# Search over biaxial strain in the (0001) plane for a target mean nearest-neighbour distance in ZrHfTiN3 (P3m1)

Goal: find the biaxial strain in the (0001) plane at which the mean nearest-neighbour distance of ZrHfTiN3 (P3m1) reaches 2.2012 Å, within 0.0020 Å. Calculations with LDA in VASP are used to answer this. Runs can be done at -1.6, -0.8, 0, +0.8 and +1.6 % only.

First run at -0.8 %: 2.1773 Å. Result too low at this point. It is known that stretching a crystal usually moves its atoms apart. Following that, +0.8 % was tried and gave 2.1932 Å. From the last two runs, a linear estimate gives roughly +1.61 %. The closest setting that can be run is +1.6 %, and it yields 2.2009 Å. That is within tolerance, so the search stops here.